This entry records a search among 14 crystals of the Cu3Au type for one with a transverse speed of sound of 2.24 km/s, within 0.09 km/s. Candidates are calculated one after another with EAM, using LAMMPS 22 Jul 2025.

The candidates are listed below with their mean atomic mass, which is already known.

| candidate | mean atomic mass (u) |
|---|---|
| Al3Ni | 35 |
| AlNi3 | 51 |
| AlPt3 | 153 |
| Cu3Pd | 74 |
| Ag3Pd | 108 |
| FeCo3 | 58 |
| Cu3Ag | 75 |
| AgPt3 | 173 |
| MgZr3 | 74 |
| Cu3Pt | 96 |
| AlPb3 | 162 |
| AlPd3 | 87 |
| Fe3Ni | 57 |
| AlCo3 | 51 |

The choice is guided by earlier results for crystals of the Cu3Au type: in these, the transverse speed of sound is mostly lower where the mean atomic mass is higher.

First, AlNi3 is calculated: 3.05 km/s. This is too high, so a crystal with a higher mean atomic mass is tried next: AlPd3, whose mean atomic mass is 87 u. It gives 2.14 km/s. A linear estimate from the last two results points to a mean atomic mass of roughly 83 u. The closest remaining candidate is Cu3Ag, at 75 u, which gives 2.29 km/s. At 2.29 km/s, Cu3Ag falls within the tolerance, and the search ends after three runs.